The search covers 13 crystals that contain zirconium and seeks a maximum zone-centre phonon frequency without LO shift of 408.84 cm⁻¹, within 10.00 cm⁻¹, using PET-OMAD-S in UPET for one candidate after another. For each candidate, the volume per atom is already known from earlier calculations:

| candidate | structure | volume per atom (Å³) |
|---|---|---|
| ZrTaSi4 | F222 | 15.18 |
| Zr3CN | R3c | 14.54 |
| ZrMo3C2N2 | P-3m1 | 10.67 |
| Zr2TiMoN4 | I-4m2 | 10.69 |
| ZrHfO4 | Cmmm | 12.54 |
| ZrSi2Ge3 | Cm | 20.05 |
| ZrHfO4 | P-4m2 | 10.98 |
| ZrGeC2 | P3m1 | 14.14 |
| ZrSn5N8 | F-43m | 13.26 |
| ZrTiGe2 | P4/mmm | 18.41 |
| Zr2Hf3N5 | Immm | 11.53 |
| ZrTiMoN3 | I4mm | 10.40 |
| ZrAlC2 | P4/mmm | 11.50 |

In earlier results for crystals that contain zirconium, the maximum zone-centre phonon frequency without LO shift is mostly lower when the volume per atom is larger. The candidates are chosen with this in mind. Zr3CN comes first and gives 574.91 cm⁻¹. That is too high, so the next candidate has a larger volume per atom: ZrTiGe2, with a volume per atom of 18.41 Å³. It gives 282.52 cm⁻¹. That is too low, so the next candidate has a smaller volume per atom: ZrTaSi4, with a volume per atom of 15.18 Å³. It gives 402.91 cm⁻¹. The crystal therefore fits the target, which ends the search.